The aim is to find, among 12 crystals of two elements, a crystal whose bulk modulus is 85.78 GPa to within 9.00 GPa. Candidates were calculated one after another using PET-OMAD-S in UPET 0.3.1.

The volume per atom of each candidate is known from earlier calculations and is listed in the table below.

```
candidate           volume per atom (Å³)
SrCa (P4/mmm)                     45.907
HgTe (P3_121)                     29.866
Mg3As2 (P-3m1)                    20.982
GeC3 (P-4m2)                       8.524
GeSn (zinc blende)                28.514
VW3 (Fm-3m)                       15.040
NbMo3 (Fm-3m)                     15.785
Ge7C (P-43m)                      19.631
ZnSe (zinc blende)                22.375
ReSi (P2_13)                      13.476
RuP2 (Pnnm)                       14.284
Si9Sn (I-4m2)                     21.265
```

The selection is guided by earlier results for crystals of two elements: in these, a larger volume per atom mostly goes with a lower bulk modulus.

The search begins with RuP2, which gives 181.58 GPa. As the result exceeds the target, the search moves to a larger volume per atom. The next candidate, ZnSe (22.375 Å³), yields 62.34 GPa. The last two results define a straight line. It reaches the target at a volume per atom of about 20.784 Å³. Among those left, Mg3As2 is closest, at 20.982 Å³, and gives 54.07 GPa. The result for Mg3As2 does not follow the expected trend and moves away from the target. The volume per atom is therefore only a partial guide, and further candidates are considered. The next candidate is Ge7C, selected for its smaller volume per atom of 19.631 Å³, since the previous value was too low. Its result is 81.61 GPa. The result falls within the tolerance, so this crystal is the one that was looked for, and the search ends after four runs.